Target volume per atom for Mg2HfGeO6 (R3) through adjustment of the biaxial strain in the (0001) plane

This section describes a search: at which biaxial strain in the (0001) plane does the volume per atom of Mg2HfGeO6 (R3) come to 10.952 Å³, within 0.020 Å³? The calculations were done with PET-OMat-S+D3(BJ), using UPET. The choice is limited to 0, +0.75, +1.5 and +2.25 %. Runs at other settings are not possible.

At 0 %, the first calculation gives 10.621 Å³.
The result so far is too low, and stretching a crystal usually gives it more volume. On that basis the search continues with +0.75 %, which returns 10.746 Å³.
From the last two runs, a linear estimate gives about +1.99 %. At +2.25 %, the nearest available setting, the result is 10.956 Å³.
Since this is within the tolerance, we stop here.

The following table gathers the runs described so far, in the sequence in which they were made.

```
strain (%),volume per atom (Å³)
0,10.621
0.75,10.746
2.25,10.956
```